Among 10 crystals that contain platinum, one with a maximum atomic spin moment of 3.920 μB (tolerance 0.100 μB) is sought. The maximum atomic spin moment is calculated candidate by candidate using optB88-vdW in SIESTA 5.4.2.

Previously calculated values of the mean nearest-neighbour distance are as follows for each candidate.

```
candidate     structure  mean nearest-neighbour distance (Å)
CrPt3        Cu3Au type                                 2.77
CoNiPt2              Cm                                 2.58
MnPt3        Cu3Au type                                 2.78
AlFePtRh           Pmmm                                 2.66
FePt3        Cu3Au type                                 2.77
Ni3Pt2RuSi6        P4mm                                 2.38
FePt             P4/mmm                                 2.70
CoCuPt             P3m1                                 2.56
CoPt3        Cu3Au type                                 2.75
PtReTe4            P2/m                                 2.73
```

The choice is guided by earlier results for crystals that contain platinum: in these, the maximum atomic spin moment is mostly larger where the mean nearest-neighbour distance is larger.

First, PtReTe4 is calculated: 0.646 μB.

Too low, so MnPt3 is chosen next for its larger mean nearest-neighbour distance of 2.78 Å. Its result is 3.887 μB.

That matches the target of 3.920 μB, and the search stops after two runs.